This search runs through 11 crystals of space group Cmc2_1, one calculation at a time, until one has a band gap of 1.61 eV, within 0.10 eV. All calculations use PBE in SIESTA 5.4.2. Before these calculations, each structure was relaxed with another method, r2SCAN. The following table shows the mean atomic mass of each candidate, a property available before the search begins.

```
candidate,mean atomic mass (u)
TaInO4,60.0
ZrTi3Si4,43.4
ScTaO4,48.3
TaAlO4,45.3
Pd3PtSi4,78.3
Cs2S3,72.4
ScIn2N3,52.8
ScNbO4,33.6
Pd3PtGe4,100.6
Pd3PtSi2Ge2,89.5
WP2,81.9
```

Among crystals of space group Cmc2_1, a higher mean atomic mass has mostly gone together with a smaller band gap in earlier results, and the search makes use of this.

For Pd3PtGe4, tried first, the band gap is 0.00 eV. Too low, so we move to a lower mean atomic mass. The choice is Pd3PtSi4, whose mean atomic mass is 78.3 u, and its result is 0.00 eV. The last result lies below the target, which calls for a lower mean atomic mass. The candidate ScIn2N3, at 52.8 u, yields 1.65 eV. This is close enough to the target of 1.61 eV, so this crystal is the one the search was looking for, found after three runs.